At which pressure does the density of Ge2PbC (P3m1) reach 7.892 g/cm³, within 0.040 g/cm³? This is answered with rev-vdW-DF2 calculations in Quantum ESPRESSO. Calculations can be carried out only at the following settings: 0, 2, 4 and 6 GPa.

Starting at 0 GPa, the result is 7.808 g/cm³. It is known that pressure raises the density. With the current value too low, the search moves to 4 GPa, and the run returns 8.203 g/cm³. Between 0 GPa and 4 GPa the target is crossed, so a run at 2 GPa follows, giving 8.016 g/cm³. Between the neighbouring settings 0 GPa and 2 GPa lies the target of 7.892 g/cm³, but neither result is within the tolerance. The nearest result belongs to 0 GPa, at 7.808 g/cm³. Interpolating linearly between the two gives about 0.8 GPa as the point where the target would be reached.